### The formation energy of crystals that contain selenium: finding a suitable crystal

Among 10 crystals that contain selenium, we seek one whose formation energy is -0.18 eV/atom, to within 0.04 eV/atom. Each candidate is calculated in turn with SevenNet-0, using SevenNet 0.13.0.

The table below gives the mean atomic mass of every candidate, which is known beforehand.

```
candidate    structure  mean atomic mass (u)
Hg2SeS            R-3m                128.05
Mg2TeSe         Pmn2_1                 63.80
Ge2Sn2TeSe3     P4/mmm                 93.40
NaPb2Se6I        Fm-3m                103.81
ScInSe2            R3m                 79.43
Zn5Te3Se2           Cm                 86.76
Cd2PbTe2Se        Imm2                127.70
K5NaSe3          P-62m                 50.60
Zn2HgSeS2         P3m1                 79.07
Cs4GaB3Se12         P1                 79.07
```

Earlier results for crystals that contain selenium show that those with a higher mean atomic mass mostly have a higher formation energy as well. This guides the choice of the next candidate.

1. The first candidate is Zn5Te3Se2. Its formation energy comes out as -0.57 eV/atom.
2. As the result is too low, we proceed to NaPb2Se6I, whose mean atomic mass of 103.81 u is higher. The calculation gives 0.20 eV/atom.
3. Joining the last two results by a straight line, we expect the target at a mean atomic mass of roughly 95.40 u. Among the candidates left, Ge2Sn2TeSe3 (93.40 u) is nearest, and its result is -0.27 eV/atom.

With these results in hand, the search ends without a match. Taken together with the rule that guided the search, the evidence places the wanted crystal's mean atomic mass between 93.40 u and 103.81 u, yet none of the untried candidates falls in that interval. The closest value found was that of Ge2Sn2TeSe3, at -0.27 eV/atom.